We ask at which strain along [001] under uniaxial stress the volume per atom of TiRh (P4/mmm) reaches 14.924 Å³, within 0.006 Å³, and answer with PET-MAD-S 1.6 calculations in UPET. Runs are available at -3, -1.5, 0, +1.5 and +3 % and at no other setting.

A first calculation at −3 % gives 14.806 Å³.

It is known that stretching a crystal usually gives it more volume. As the present result is too low, the search continues with 0 % and finds 14.834 Å³.

The step helps but not enough. A run further on, at +1.5 %, returns 14.868 Å³.

A straight line through the last two runs reaches the target at about +4.0 %. The nearest available setting, +3 %, gives 14.924 Å³.

This falls inside the tolerance, and no further run is needed.